# Band gap of GaInAsP (Pm) as a function of biaxial strain in the (100) plane

For GaInAsP (Pm), the biaxial strain in the (100) plane is varied until the band gap is within 0.008 eV of 0.423 eV. The runs use LDA in VASP. No runs can be made at settings other than -1.2, 0, +1.2 and +2.4 %.

At 0 %, the first calculation gives 0.403 eV. Since the result is too low and the direction of change is unknown from one point, a run at +2.4 % is added. It yields 0.267 eV.

Reversing direction, the next run is at −1.2 % and yields 0.423 eV. This is within the tolerance, and the search ends here.